**Strain along [100] under uniaxial stress required for a given band gap of Ti3GeO8 (C2)**

Question: at which strain along [100] under uniaxial stress does the band gap of Ti3GeO8 (C2) reach 3.635 eV, within 0.007 eV? Calculations with PBEsol in VASP are used to answer it. For this search, runs are limited to -3.6, -2.4, -1.2 and 0 %.

A first calculation at 0 % gives 3.529 eV.

The first run used the outermost setting and gave a value that is too low. Only settings on one side remain, so the next run uses -2.4 %. It gives 3.631 eV. This meets the target of 3.635 eV within the tolerance, and the search is complete after two runs.